We look for the pressure at which ZrTiGe2O6 (Pmm2) has a lattice parameter b of 7.4725 Å. A deviation of up to 0.0090 Å is accepted. Each run is a PBEsol calculation with GPAW. Runs are only possible at 0, 3, 6 and 12 GPa.

We start at 0 GPa. The result is 7.6430 Å. The last result is too high. The relevant physics is that pressure usually shortens the lattice parameters. 6 GPa lies on the side this suggests. Its result is 7.5666 Å. Drawing a straight line through the last two results gives about 13.4 GPa. The next run is at 12 GPa, the nearest option. The result is 7.4722 Å. This matches 7.4725 Å within the tolerance. No further runs are needed.

The runs above are summed up in the next table. Rows follow the order of the runs.

| pressure (GPa) | b (Å) |
|---|---|
| 0 | 7.6430 |
| 6 | 7.5666 |
| 12 | 7.4722 |